Suppose we want the density of HfTiO (P2/m) to be 9.720 g/cm³, within 0.010 g/cm³. At which share of Ti replaced by Zr does this happen? We find out through calculations with MACE-MPA-0, run in MACE 0.3.16. Only 0, 25, 50, 75 and 100 % are available as settings for the runs, and any answer must be chosen from among them.

The first run is made at 100 % and gives a value of 10.002 g/cm³. Since the first run sat at the edge of the available settings and its value was too high, all remaining candidates lie on one side. Of these, 75 % comes next, and it gives 9.901 g/cm³. A linear estimate from the last two runs points to roughly 30 %. The nearest setting we can use is 25 %, which gives 9.765 g/cm³. From a linear estimate based on the latest two runs, the target should be reached at about 8 %. We choose 0 % as the nearest setting and obtain 9.726 g/cm³. That result is close enough to the target, 9.720 g/cm³, and the search ends after four runs.